**Crystals of space group C2 screened for a target Debye temperature**

From a set of 14 crystals of space group C2, a crystal with a Debye temperature of 459.46 K (tolerance 10.00 K) is sought. The calculations are carried out with MACE-MPA-0 in MACE 0.3.16, for one candidate at a time.

Previous calculations give the following values of the mean nearest-neighbour distance for the candidates.

| candidate | mean nearest-neighbour distance (Å) |
|---|---|
| ZnAg2SiSe2S2 | 2.330 |
| Ga3InB2P6 | 2.147 |
| AuPtSn6Bi2 | 2.859 |
| ZnAu2SiSe2S2 | 2.312 |
| Zn2Cu4GeSnSe8 | 2.448 |
| Ga3In2As5 | 2.533 |
| TiGe2O6 | 1.765 |
| MgZn3Cd2O6 | 2.036 |
| MgZnCd2Hg2Te6 | 2.799 |
| Si3SeO8 | 1.644 |
| ZnCu2SiSe2S2 | 2.274 |
| La3Y3Ta2O14 | 2.134 |
| ZrHf2Si2GeN8 | 1.817 |
| CsRbTl2Bi4O8 | 2.287 |

Previous results for crystals of space group C2 suggest that the Debye temperature is mostly lower when the mean nearest-neighbour distance is larger, and the candidates are chosen accordingly. The search begins with CsRbTl2Bi4O8, for which the calculated Debye temperature is 107.06 K. Too low. The search turns to Si3SeO8, whose mean nearest-neighbour distance of 1.644 Å is smaller, and finds 456.14 K. With this result inside the tolerance, the crystal sought has been found after two runs.